For LiZnN (half-Heusler), we searched for the pressure that brings the lattice thermal conductivity at 300 K to 18.77 W/(m K), allowing a deviation of 0.50 W/(m K), using PBEsol as implemented in Quantum ESPRESSO. Runs are available at 0, 5, 10 and 15 GPa and at no other settings.

Beginning at 0 GPa, we find 15.57 W/(m K).

Because the first run was already at a limit of the range and came out too low, the remaining choices all fall on one side. 5 GPa was next in line and produced 18.94 W/(m K).

This is close enough to 18.77 W/(m K) to satisfy the tolerance, and the search stops at this point.

If we interpolate between the calculated points, a value of exactly 18.77 W/(m K) corresponds to about 4.75 GPa.